Selecting among crystals that contain germanium by minimum direct gap

This section records a search among 12 crystals that contain germanium for one with a minimum direct gap of 0.9 eV, with a tolerance of 0.1 eV. Candidates are calculated one after another with PBE+D3 using CP2K. All crystal structures were relaxed beforehand with PBE.

Each candidate is listed below together with its mean atomic mass, which is already known.

\begin{tabular}{lr}
\hline
candidate & mean atomic mass (u) \\
\hline
Ge2SiN4 (R3m) & 32.8 \\
Si3GeSn2N8 (Pm) & 36.2 \\
Ge3N4 (P6\_3/m) & 39.1 \\
Li4SiGeS6 (Cm) & 26.7 \\
SiGe3Sn2N8 (C2) & 42.5 \\
GeO2 (Pbcn) & 34.9 \\
NaGe3P3 (Pmc2\_1) & 47.7 \\
Zn2SiGeN4 (P2\_1) & 35.9 \\
Zn2GeSnN4 (Pc) & 47.3 \\
Ge3Sn3N8 (R3) & 49.0 \\
ZnGeO3 (R3c) & 37.2 \\
Ge2N2O (Cmc2\_1) & 37.9 \\
\hline
\end{tabular}

In earlier results for crystals that contain germanium, a smaller minimum direct gap was mostly found where the mean atomic mass was higher. This relation, limited to crystals that contain germanium, is used to select candidates.

Beginning with Si3GeSn2N8, the result is 2.0 eV. Too high, so the search moves to a higher mean atomic mass. Zn2GeSnN4, at 47.3 u, yields 0.8 eV. The search therefore ends here, after two runs, with this crystal as the answer.